Finding the strain along [0001] under uniaxial stress that gives Ni2Ge (P6_3/mmc) a chosen density

At which strain along [0001] under uniaxial stress does the density of Ni2Ge (P6_3/mmc) come to 9.061 g/cm³? The tolerance is 0.008 g/cm³. To answer this, I ran PET-OMAD-S calculations in UPET 0.3.1. Results can be computed for 0, +1, +2 and +3 %, but not for any other setting.

The first run, at 0 %, gives 9.217 g/cm³. So far the result is too high. Since stretching a crystal usually lowers its density, the next setting should be +1 %. The run with +1 % gives 9.164 g/cm³.

Following a straight line through the last two points, the target lies near +2.9 %. The next run is therefore at +3 %. It gives 9.064 g/cm³. The target of 9.061 g/cm³ is met within the tolerance. The search took three runs.